The mean nearest-neighbour distance of InP (wurtzite) as a function of shear strain between [11-20] and [1-100]

The aim was to find the shear strain between [11-20] and [1-100] at which the mean nearest-neighbour distance of InP (wurtzite) came to 2.5824 Å, within 0.0008 Å. The runs used PBE in SIESTA 5.4.2. Only a fixed set of settings was available for the simulations: 0, +2.25, +4.5 and +6.75 %.

The initial run was made at 0 % and gave 2.5890 Å.
The first run had used the setting at one end of the range, and its value came out too high. That left only settings on one side, so the next run used +4.5 %, which gave 2.5772 Å.
The last two runs, joined by a straight line, pointed to roughly +2.5 %. At +2.25 %, the closest setting on offer, the result was 2.5828 Å.
This result fell within the tolerance, so no further runs were needed. In all, the search took three runs.